Goal: a density of 7.958 g/cm³ for ZrHfO4 (Pban), within 0.020 g/cm³, by choosing the biaxial strain in the (100) plane. Method: PBE, run in Quantum ESPRESSO. Runs are available only at -1, 0, +1 and +2 %.

First run: at −1 %, the result is 8.205 g/cm³.

So far the value is too high. We know that stretching a crystal usually lowers its density. The search therefore moves to +1 %. The result is 7.946 g/cm³.

This falls within the tolerance. No further runs are needed.